**Selecting from crystals that contain titanium by density**

Which of 10 crystals that contain titanium has a density of 5.294 g/cm³, within 0.200 g/cm³? We calculate the density one candidate at a time with r2SCAN in VASP 6.6.1. The mean atomic mass is already known for each candidate and is listed below.

| candidate | structure | mean atomic mass (u) |
|---|---|---|
| TiRuCN | P3m1 | 43.74 |
| ZrHfTi2O8 | P422 | 41.12 |
| Ti7C2N5 | C2/m | 30.65 |
| HfTi2SiO8 | Pm | 35.86 |
| TiTaCo3Ru3 | P-4m2 | 88.60 |
| Ba3Ti2SnO9 | Cmmm | 51.36 |
| TiZnO3 | cubic perovskite | 32.25 |
| ZrTiVN3 | P-3m1 | 38.68 |
| Hf2TiO6 | Immm | 55.65 |
| ZrHfTi6N8 | P2/m | 41.81 |

For crystals that contain titanium, earlier results suggest that the density is mostly higher where the mean atomic mass is higher, and the search follows this trend.

1. Our first calculation, for Hf2TiO6, yields 9.073 g/cm³.
2. The result is above the target. Next is Ti7C2N5, with a lower mean atomic mass of 30.65 u, giving 5.245 g/cm³.

With this result the crystal meets the target of 5.294 g/cm³, and we stop after two runs.